Looking for the right mean nearest-neighbour distance among crystals that contain silicon

Here we search for a mean nearest-neighbour distance of 2.33 Å, within 0.03 Å, among 12 crystals that contain silicon. Candidates are calculated one at a time with optB88-vdW in VASP. We already know the mean atomic mass of all candidates. They are listed below.

```
candidate           mean atomic mass (u)
NiPt2Si6 (Immm)                    68.60
NbSi2C3 (P3m1)                     30.85
Ni3Si (Cu3Au type)                 51.04
SiC (P3m1)                         20.05
RuSi (CsCl type)                   64.58
AlSiTe (R-3m)                      60.89
Si3C5 (P-43m)                      18.04
SiGe3 (P3m1)                       61.49
SiGeO4 (Cmmm)                      27.45
Si2SnC (Pmm2)                      46.72
Si3Ge (R3m)                        39.22
SiO2 (I-42d)                       20.03
```

We pick candidates with one trend in mind. In earlier results for crystals that contain silicon, a higher mean atomic mass mostly came with a larger mean nearest-neighbour distance. The first candidate is Ni3Si, and its mean nearest-neighbour distance comes out as 2.48 Å. Too high. Next is Si3Ge, whose mean atomic mass is lower, at 39.22 u. Its result is 2.38 Å. A linear estimate gives a mean atomic mass of about 33.31 u for the target. The nearest remaining candidate is NbSi2C3 (30.85 u), which gives 1.94 Å. This is where the search stops without a match. Going by the results so far and the rule we used to pick candidates, the crystal we want should have a mean atomic mass between 30.85 u and 39.22 u. None of the untried candidates falls in that window. The closest we got was Si3Ge, with 2.38 Å.